Aim: to find the biaxial strain in its plane at which the mean nearest-neighbour distance of Mo2Se3S (single layer) reaches 2.4640 Å, within 0.0010 Å. Method: Stillinger-Weber calculations in LAMMPS. The protocol allows calculations at 0, +0.75, +1.5 and +2.25 % and at no intermediate or further settings.

Run 1, at +0.75 %, gives 2.4728 Å.

At this stage the result is too high, and stretching a crystal usually moves its atoms apart. Setting 0 % is therefore run next. It gives 2.4633 Å.

This is within the tolerance, and the search ends.

Exactly 2.4640 Å would, by interpolation, correspond to about +0.055 %.